Aim: the share of As replaced by P that brings the maximum zone-centre vibration frequency of NbAs2 (C2/m) to 363.9 cm⁻¹, within 4.0 cm⁻¹. Method: PBEsol in VASP. The set of settings I can compute is fixed to 0, 25, 50, 75 and 100 %, and no other setting can be checked.

I start at 100 %. The result is 436.8 cm⁻¹.

The first run, at the extreme end of the available settings, gave a result that was too high, so only the settings on one side of it remain. I continue with 75 %, which gives 394.2 cm⁻¹.

I estimate the target at about 57 % with a straight line through the previous two runs. Running at 50 %, the nearest setting, I obtain 375.1 cm⁻¹.

From a straight line through the last two results, I expect the target near 35 %. At 25 %, the nearest setting I can use, the result is 364.8 cm⁻¹.

With this the target is met, and I close the search after four runs.

The table below lists all runs described above, in the order in which I made them.

| share replaced (%) | max. vibration at Γ (cm⁻¹) |
|---|---|
| 100 | 436.8 |
| 75 | 394.2 |
| 50 | 375.1 |
| 25 | 364.8 |